This search determines the biaxial strain in the (110) plane that brings the density of InBi (zinc blende) to 6.717 g/cm³, within 0.010 g/cm³. Calculations use optB88-vdW and are performed in CP2K. Runs are available only at the following settings: -2.4, -1.6, -0.8 and 0 %.

Starting at 0 %, the result is 6.581 g/cm³. The current result is too low. It is known that stretching a crystal usually lowers its density. Accordingly, -1.6 % is chosen next. Result: 6.696 g/cm³.

The target has not yet been reached in the direction of the last step, so the setting is moved further, to -2.4 %. Result: 6.756 g/cm³. -2.4 % and -1.6 % are neighbouring settings, and the target of 6.717 g/cm³ lies between their results. Neither result is within the tolerance. The closer one is obtained with -1.6 %: 6.696 g/cm³. Linear interpolation between the two results reaches the target at about -1.88 %.